It is to be found which of 11 crystals that contain vanadium reaches a density of 9.41 g/cm³ to within 0.20 g/cm³. For this, PET-MAD-S 1.6 calculations in UPET are run on one candidate at a time. The mean atomic mass of each candidate is already known and is listed below.

```
candidate         mean atomic mass (u)
YV2InO8 (I-4)                     36.1
Ti3VC2N2 (R3m)                    30.8
ZrV3N4 (I4/mmm)                   37.5
Zr2NbV2Re (C2/m)                  93.9
TiVWC (R3m)                       73.7
VAgO3 (R-3)                       41.4
V2W5N7 (Amm2)                     79.9
Ti2VGe6 (C222)                    64.7
VC (P6_3/mmc)                     31.5
VWB4 (Pmmm)                       46.3
VAlN (P4/nmm)                     30.6
```

For crystals that contain vanadium, it is known from earlier results that a higher mean atomic mass mostly goes with a higher density. Candidates are chosen with this in mind.

A first calculation was made for Ti3VC2N2, giving 5.32 g/cm³.

The value is too low. The search moves to a higher mean atomic mass. For Ti2VGe6, with 64.7 u, the result is 7.04 g/cm³.

Since the result was too low, V2W5N7 was chosen next for its higher mean atomic mass of 79.9 u. A value of 13.61 g/cm³ was obtained.

According to a straight line through the last two results, a mean atomic mass of about 70.2 u is needed. The nearest remaining candidate, TiVWC (73.7 u), gave 9.39 g/cm³.

With this result, the crystal sought is identified, and the search is stopped.